The aim is to find the biaxial strain in the (100) plane at which Ta2NbSi6 (C222) has an in-plane stress of 5.7 GPa to within 0.6 GPa. Each run is a PBE calculation in GPAW 26.7.0. Calculations are available only at -1.6, -0.8, +0.8 and +1.6 %.

We start at +0.8 % and obtain 3.6 GPa.

The search moves to +1.6 %, because the value is too low and more stretching needs more tensile stress. The result there is 6.8 GPa.

No setting meets the target. Adjacent settings +0.8 % and +1.6 % give results on either side of 5.7 GPa, neither within the tolerance. With 6.8 GPa, +1.6 % is the closer of the two. A linear estimate between them places the target at about +1.33 %.